To find the shear strain between [1-100] and [11-20] at which GaS (P6_3mc) has a band gap of 1.49 eV (within 0.01 eV), I ran PBE+D3(BJ) calculations in the unnamed code. Runs are restricted to the following settings: 0, +1.12, +2.25 and +3.38 %.

A first calculation at 0 % returns 1.54 eV. The opening run was at the limit of the settings and gave too high a value. All other settings are therefore on the same side, and +1.12 % came next. It returned 1.49 eV. The value is acceptably close to 1.49 eV, so no further runs are needed.